Calculations with PBE+D3(BJ) in VASP 6.6.1 are used to find a suitable biaxial strain in the (0001) plane for NbReMo2S8 (P-6m2). The target is a density of 5.73 g/cm³. The tolerance is 0.01 g/cm³. The available settings are limited to -1.5, -1, -0.5 and 0 %.

The first run is at −1 %. It gives 5.83 g/cm³. The value so far is too high. Since stretching a crystal usually lowers its density, the next setting is taken from the side this points to. That setting is −0.5 %. It gives 5.78 g/cm³. A linear estimate from the last two runs puts the target near 0.00 %. The closest setting that can be used is 0 %. It gives 5.73 g/cm³. The target of 5.73 g/cm³ is reached within the tolerance. The search stops after three runs.